Among 13 point defects in crystals that contain silicon, a crystal with a maximum gap near the Fermi level of 2.7 eV (tolerance 0.1 eV) was sought. Each candidate was calculated in turn with GFN1-xTB in tblite. Values of distance to the site's neighbours for all candidates, taken from previous calculations, were as follows.

```
candidate  crystal structure                                                               defect  mean distance to neighbours (Å)
Si4PbC5                  I-4                                                                 5% N                           1.9748
SiC                   P6_3mc  B-doped, −1.6% biaxial strain in the (0001) plane, cell of 32 atoms                           1.9750
Si3PbC4                 P3m1                                           Ga-doped, cell of 32 atoms                           2.0732
SiC2                    P3m1                                                             6.25% Ga                           1.9507
SiGe3C4                   Cm                                                               25% Sb                           2.2173
Si2GeC3                 P3m1                                           Ga-doped, cell of 24 atoms                           2.1049
Si5SnC6                   R3                                            N-doped, cell of 48 atoms                           1.9447
SiGe2C3                   Cm                                           In-doped, cell of 36 atoms                           2.3021
Si7Ge8Sn                  Cm                                           Al-doped, cell of 32 atoms                           2.4901
Si3Ge2                   R3m                                           As-doped, cell of 40 atoms                           2.5544
Si4GeC5                 P3m1                                           Ga-doped, cell of 40 atoms                           2.0801
SiGe             zinc blende                                                              3.7% Ga                           2.5300
SiGe5C6                 P31m                                            B-doped, cell of 36 atoms                           2.0499
```

Among point defects in crystals that contain silicon, earlier data showed distance to the site's neighbours and maximum gap near the Fermi level mostly moving in opposite directions: a larger distance to the site's neighbours usually meant a smaller maximum gap near the Fermi level. Candidates were picked accordingly.

Run one was done for B-doped SiC and gave 1.4 eV. With the result too low, the search moved to a smaller distance to the site's neighbours: N-doped Si5SnC6 (1.9447 Å), which gave 2.7 eV. This crystal satisfied the criterion, and the search was closed.